The aim here is to find the biaxial strain in the (001) plane at which Si2SnO6 (C2) has a strain normal to the plane of 0.54 %, within 0.09 %. The strain normal to the plane was calculated with optB88-vdW in CP2K 2026.2. The setting can take only the values -1.5, -0.75, +0.75 and +1.5 %, and no other values were available for the calculations.

A first run at +0.75 % gives −0.50 %. Our value is too low. We know that a crystal that is stretched in a plane usually gets thinner across it, so the next setting to try is −1.5 %, and it yields 0.85 %. The linear estimate based on the last two runs is about −0.98 %. At −0.75 %, the nearest setting available, the result is 0.49 %. This is within the tolerance of the target, and the search ends here.